Search among crystals that contain cadmium for a crystal with the wanted density

Among 12 crystals that contain cadmium, we look for one whose density equals 7.79 g/cm³, within 0.10 g/cm³, calculating one candidate after another with PET-MAD-S 1.6 in UPET 0.3.1.

For all candidates, the mean atomic mass is available beforehand, as listed below.

| candidate | structure | mean atomic mass (u) |
|---|---|---|
| HgCdSe2 | P3m1 | 117.7 |
| Zn2Cd2Te3Se | R3m | 102.2 |
| K2SrCdSb2 | Pmc2_1 | 87.0 |
| CdSnP2 | I-42d | 73.3 |
| CdPb3Se4 | R-3m | 131.2 |
| CdH2 | fluorite | 38.1 |
| ZnCdHg2SeS3 | Pmm2 | 94.3 |
| Cd3SbAs | Cmme | 106.8 |
| CdCuAg | Imma | 94.6 |
| CdHg3SeS3 | Amm2 | 111.2 |
| CdHgTeSe | P3m1 | 129.9 |
| Cd4H5F3 | P-43m | 42.6 |

Earlier results for crystals that contain cadmium show that those with a higher mean atomic mass mostly have a higher density. This guides the choice of the next candidate.

1. First, we calculate Cd4H5F3 and obtain 5.96 g/cm³.
2. Too low, so we turn to K2SrCdSb2, whose mean atomic mass of 87.0 u is higher. It gives 4.30 g/cm³.
3. For K2SrCdSb2, the rule of thumb fails: the result moves away from the target. The mean atomic mass is therefore only a rough guide, and we keep searching. Since the value is too low, the next choice is CdPb3Se4, with a higher mean atomic mass of 131.2 u. The calculation returns 7.84 g/cm³.

This crystal is the one the search looks for, so the search ends here.